# Screening crystals of space group R3m for shear modulus

Which of 15 crystals of space group R3m has a shear modulus of 31.62 GPa, within 2.00 GPa? Candidates are calculated one after another with SevenNet-l3i5 in SevenNet. Earlier calculations give the mean nearest-neighbour distance of each candidate, as listed below.

```
candidate    mean nearest-neighbour distance (Å)
Ga5As4P                                    2.451
TiVSiC                                     2.186
Zn5Hg2TeS6                                 2.422
Mg3Zn2Se2S3                                2.428
Hg5Te4S                                    2.794
ZrHf2SnS8                                  2.615
Co2NiPtSi8                                 2.302
ZnCdO2                                     2.051
MgPbTeSe                                   2.949
GaIn3Sb2P2                                 2.652
ZrNbSiC                                    2.365
HfNbPb2O6                                  2.142
NbWC                                       2.134
Re3MoTe4S4                                 2.499
CaZrPd2Sn2                                 2.733
```

Earlier results for crystals of space group R3m show that those with a larger mean nearest-neighbour distance mostly have a lower shear modulus. This guides the choice among the candidates. TiVSiC comes first. Its shear modulus is 67.48 GPa. Too high a value calls for a larger mean nearest-neighbour distance. The candidate ZrHf2SnS8, with 2.615 Å, is calculated next and gives 23.56 GPa. Linear estimate: a mean nearest-neighbour distance near 2.536 Å. The closest remaining candidate is Re3MoTe4S4, at 2.499 Å, with a result of 15.26 GPa. Re3MoTe4S4 does not follow the rule of thumb: its result lies further from the target. The mean nearest-neighbour distance is only part of the picture. Since the result falls short of the target, ZrNbSiC follows, its mean nearest-neighbour distance being smaller at 2.365 Å. The result is 81.84 GPa. A straight line through the last two results puts the target at a mean nearest-neighbour distance of about 2.466 Å. Of the remaining candidates, Ga5As4P comes nearest (2.451 Å) and gives 31.34 GPa. Here the crystal that was looked for is found, and no further candidates are needed.